Target: an effective electron mass of 0.145 mₑ, within 0.020 mₑ. Candidates: 13 crystals that contain magnesium. I calculate them one by one with r2SCAN, in the unnamed plane-wave code.

From previous calculations, the candidates have the following band gaps:

```
candidate    structure  band gap (eV)
Mg2SiGeN4         P2_1           4.06
MgZn3Te2Se2       P3m1           0.98
MgZn4O5           Imm2           1.56
Mg4Zn3O7          C2/m           2.96
BaMgC4            Cmmm           2.17
Mg3ZnTe2Se2         C2           2.64
MgMoO4          I4_1/a           2.76
MgZnCd2S4         Pmmm           0.75
Mg2ZnCdO4         Amm2           2.01
MgHf2ZnO6           R3           5.15
Mg3BeC2          Pn-3m           1.07
MgZn2Cd3O6        P3m1           0.45
MgGeAsN           P3m1           1.31
```

Previous results for crystals that contain magnesium link band gap and effective electron mass. Those with a larger band gap mostly have a larger effective electron mass, and I choose on that basis. I begin with BaMgC4 and get an effective electron mass of 0.542 mₑ. That is above the target. Next is MgZn2Cd3O6, with a smaller band gap of 0.45 eV. Result: 0.156 mₑ. So this is the one, and I stop here.